## ZrHf2NbN4 (P2/m): setting the mean nearest-neighbour distance by biaxial strain in the (001) plane

The question is which biaxial strain in the (001) plane brings the mean nearest-neighbour distance of ZrHf2NbN4 (P2/m) to 2.2409 Å, within 0.0020 Å. Calculations with SevenNet-0 in SevenNet 0.13.0 answer it. The set of possible settings is limited to -2.4, -1.2, 0, +1.2 and +2.4 %.

Run one is at +2.4 %. It gives 2.2640 Å. The value so far is too high. It is known that stretching a crystal usually moves its atoms apart. This points to +1.2 %. The run there gave 2.2557 Å. A straight line through the last two runs reaches the target near -0.9 %. The nearest available setting is -1.2 %. It gives 2.2398 Å. This is close enough to 2.2409 Å. The search is complete.

The table lists every run described above, in the order made.

| strain (%) | mean nearest-neighbour distance (Å) |
|---|---|
| 2.4 | 2.2640 |
| 1.2 | 2.2557 |
| -1.2 | 2.2398 |